Tuning the volume per atom of NaF (rock salt) by pressure

At which pressure does the volume per atom of NaF (rock salt) come to 10.66 Å³, within 0.06 Å³? We answer this with LDA calculations in SIESTA. Calculations are available only at 0, 3, 6 and 9 GPa.

The first run, at 0 GPa, gives 11.55 Å³. It is known that pressure lowers the volume per atom. As the result was too high, the search moved to 3 GPa and obtained 11.04 Å³. The linear estimate from the last two runs places the target near 5.2 GPa. We run at 6 GPa, the closest available setting, and obtain 10.64 Å³. The result meets the target of 10.66 Å³ within the tolerance, ending the search after three runs.